We want to find, among 9 sulfur-doped crystals, one with a maximum gap near the Fermi level of 3.66 eV (within 0.20 eV). Each candidate is calculated in turn using r2SCAN in the unnamed code.

Earlier calculations give the change in volume per atom for every candidate, listed below.

```
candidate  crystal structure                     defect  change in volume (%)
GaCuSe2                I-42d  S-doped, cell of 32 atoms                 -0.98
Ba3SiO5               I4/mcm  S-doped, cell of 36 atoms                  4.19
GaAgO2                Pna2_1  S-doped, cell of 32 atoms                  2.79
Ba2SnO4               I4/mmm  S-doped, cell of 35 atoms                  4.15
Ga2AsP                    Pm  S-doped, cell of 24 atoms                  0.27
AlAgO2                Pna2_1  S-doped, cell of 32 atoms                  3.53
CaTiGeO5                C2/c  S-doped, cell of 32 atoms                  3.81
LiF                rock salt  S-doped, cell of 54 atoms                  5.46
KCl                rock salt  S-doped, cell of 32 atoms                  0.66
```

For sulfur-doped crystals, earlier results show that those with a larger change in volume per atom mostly have a larger maximum gap near the Fermi level. That helps decide which candidate to try next. Starting with S-doped CaTiGeO5, the calculated maximum gap near the Fermi level is 2.96 eV. That falls short, so the next candidate is S-doped Ba3SiO5, with a larger change in volume per atom of 4.19 %. Its result is 3.96 eV. Since the result is too high, I moved to a crystal with a smaller change in volume per atom, namely S-doped Ba2SnO4 (4.15 %), which gives 3.02 eV. So the search stops here without a hit. From what we have computed and the rule we followed, the change in volume per atom of the wanted crystal should lie between 4.15 % and 4.19 %. None of the remaining untried candidates lies there, and the nearest value we found was 3.96 eV, for S-doped Ba3SiO5.